# Which share of F replaced by Cl gives the wanted mean nearest-neighbour distance for BiF3 (ReO3 type)

The task is to find the share of F replaced by Cl at which the mean nearest-neighbour distance of BiF3 (ReO3 type) reaches 2.43 Å, within 0.02 Å. Calculations with r2SCAN in GPAW 26.7.0 answer it. Only 0, 33.3, 66.7, 83.3 and 100 % can be used. Other settings are not available for runs.

The search starts at 33.3 %. The result is 2.37 Å. The value is too low. With only one run, the right direction is unclear. The second run, at 83.3 %, gives 2.54 Å. The last two runs suggest, on a straight line, a setting of about 51 %. The nearest available one is 66.7 %. At 66.7 %, the value is 2.48 Å. No setting meets the target. Its value, 2.43 Å, falls between the results for 33.3 % and 66.7 %. These two settings are neighbours. Both miss by more than the tolerance. 66.7 % comes closest, with 2.48 Å. Linear interpolation puts the target at about 52 %.